**Adjusting biaxial strain in the (0001) plane to reach a target minimum optical phonon frequency in ScInN2 (R-3m)**

The aim is to find the biaxial strain in the (0001) plane at which the minimum optical phonon frequency of ScInN2 (R-3m) reaches 128.2 cm⁻¹, within 0.8 cm⁻¹, using PBE calculations in VASP 6.6.1. We can run the calculations at -2, -1, 0, +1 and +2 %, and at no other settings.

A first run at 0 % comes out at 124.5 cm⁻¹. Since the value is too low and a single run gives no direction, +1 % is tried next, with a result of 121.0 cm⁻¹. A straight line through the last two runs reaches the target at about -1.1 %. The nearest available setting is -1 %, which gives 128.3 cm⁻¹. Being within the tolerance, this result concludes the search.